This search asks which of 12 crystals of three elements reaches an elastic constant C33 of 147 GPa, within 10 GPa. We use PET-OMat-S in UPET 0.3.1 and calculate one candidate at a time. For each candidate, the mean nearest-neighbour distance is known from previous calculations. These values are collected here.

```json
[
  {"candidate": "CrFe3Si4 (R3)", "mean nearest-neighbour distance (Å)": 2.277},
  {"candidate": "GaAuPd2 (P4_2/mmc)", "mean nearest-neighbour distance (Å)": 2.684},
  {"candidate": "GaAgSe2 (P-4m2)", "mean nearest-neighbour distance (Å)": 2.525},
  {"candidate": "VCo2N3 (P-3m1)", "mean nearest-neighbour distance (Å)": 2.018},
  {"candidate": "Ni9PdPt2 (P4/mmm)", "mean nearest-neighbour distance (Å)": 2.572},
  {"candidate": "ThAsTe (P4/nmm)", "mean nearest-neighbour distance (Å)": 3.119},
  {"candidate": "TiAlRh2 (P4/mmm)", "mean nearest-neighbour distance (Å)": 2.650},
  {"candidate": "Zn5NiCu4 (P4/mmm)", "mean nearest-neighbour distance (Å)": 2.573},
  {"candidate": "VZn2Au (P4/mmm)", "mean nearest-neighbour distance (Å)": 2.727},
  {"candidate": "PdPtSi (half-Heusler)", "mean nearest-neighbour distance (Å)": 2.481},
  {"candidate": "Ge5Sn2C (R3m)", "mean nearest-neighbour distance (Å)": 2.379},
  {"candidate": "TiTaN2 (P-6m2)", "mean nearest-neighbour distance (Å)": 2.166}
]
```

Among crystals of three elements, earlier results show that the elastic constant C33 is mostly lower when the mean nearest-neighbour distance is larger. This guided which candidate we tried.

We begin the search with TiAlRh2 and obtain an elastic constant C33 of 264 GPa. This is too high, so we next take a crystal with a larger mean nearest-neighbour distance: VZn2Au, whose mean nearest-neighbour distance is 2.727 Å. It gives 148 GPa. So this is the crystal that was sought, and the search ends at this point.